### Looking through crystals of space group Pm for a set density

The task is to find, among 12 crystals of space group Pm, one with a density of 6.2 g/cm³, give or take 0.1 g/cm³. Each candidate is calculated in turn with rev-vdW-DF2 in VASP. The following table lists the known mean atomic mass of each candidate:

\begin{tabular}{lr}
\hline
candidate & mean atomic mass (u) \\
\hline
TaNbS4 & 67.0 \\
Hg3SnTeSe3 & 135.6 \\
TiPtTe2Se2 & 109.3 \\
WSiBi2O8 & 63.2 \\
TaPtTe2Se2 & 131.5 \\
W4Te5Se3 & 134.2 \\
Hg4Se3S & 133.9 \\
Zr3HfSi4 & 70.6 \\
Pt2Te2SeS & 126.1 \\
Nb3Ir3Si2GeSn & 110.3 \\
W4Te7S & 138.4 \\
Mo4Te3Se4S & 92.9 \\
\hline
\end{tabular}

For crystals of space group Pm, the mean atomic mass and the density tend to rise together. Earlier results show that a higher mean atomic mass mostly means a higher density. The search follows that hint.

First up is Hg4Se3S, with a result of 8.3 g/cm³. The result is too high. The next pick is Mo4Te3Se4S, with a lower mean atomic mass of 92.9 u. It returns 7.0 g/cm³. The last two results define a straight line. It reaches the target at a mean atomic mass of roughly 67.7 u. TaNbS4, at 67.0 u, is the nearest candidate left, and it gives 5.8 g/cm³. A straight line through the last two results puts the target at a mean atomic mass of about 75.6 u. Of the candidates left, Zr3HfSi4 comes nearest, at 70.6 u. It gives 6.7 g/cm³. What the search needed was a crystal with a mean atomic mass between 67.0 u and 70.6 u. Both the results so far and the rule guiding the search point to that range. Among the candidates not yet tried, none lies inside it. TaNbS4 came nearest, with 5.8 g/cm³.